# Matching a target mean nearest-neighbour distance of W3Mo5N8 (P3m1) through adjustment of the pressure

For W3Mo5N8 (P3m1), the pressure is to be found at which the mean nearest-neighbour distance equals 2.150 Å within 0.001 Å. To this end, a series of calculations is performed in VASP 6.6.1 with r2SCAN. Runs were possible at 0, 2, 4 and 6 GPa only, and the discussion below is confined to these settings.

The search begins at 0 GPa, where the result is 2.154 Å.

At 2 GPa, the calculation gives 2.151 Å. This setting was selected because the preceding value was too high and because pressure usually brings the atoms closer together. As this value is within the tolerance of the target, the search is concluded, having required two runs in total.